A search among crystals of three elements for a given band gap

The goal is a band gap of 3.050 eV, within 0.100 eV. We test 11 crystals of three elements one by one, using HSE06@PBE in GPAW. Before these calculations, all structures had been relaxed with rev-vdW-DF2. The known mean atomic masses of the candidates are as follows.

```
candidate  structure  mean atomic mass (u)
WMo3Te8         Pmm2                 124.4
WMoTe4          P3m1                 131.7
SiPBr           Ima2                  46.3
Sn2OF2          C2/m                  58.3
ZrHfSe4        P-3m1                  97.6
PbIBr           P3m1                 138.0
CdH2O2         P-3m1                  29.3
CdPtCl6         R-3m                  65.0
BaSnF4        P4/nmm                  55.3
MgSiF6        P4/mmm                  20.8
SnPbO2        Cmc2_1                  89.5
```

Among crystals of three elements, those with a higher mean atomic mass mostly have a smaller band gap, according to earlier results. The search uses this trend.

1. A first calculation, for WMoTe4, gives 1.143 eV.
2. Since this is too low, a crystal with a lower mean atomic mass is taken next: CdPtCl6, with a mean atomic mass of 65.0 u, which gives 3.007 eV.

It meets the target within the tolerance. The search ends after two runs.